I ran PBEsol in VASP to find the biaxial strain in the (001) plane at which VNi2Pd3SiGe2 (Pm) reaches an in-plane stress of -3.0 GPa. The tolerance was 0.5 GPa. At the moment the only settings I can compute are -2.4, -1.2, +1.2 and +2.4 %.

I started at -1.2 %. That gives -2.1 GPa.

Right now the value is too high. Since more stretching needs more tensile stress, I moved to -2.4 %. The value there is -4.5 GPa. The search ends without a match. The results for -2.4 % and -1.2 % bracket -3.0 GPa, and there is no setting between these two. Still, neither is close enough. I would report -1.2 %, which gives -2.1 GPa and is the closer of the two. A linear estimate puts the crossing at about -1.6 %.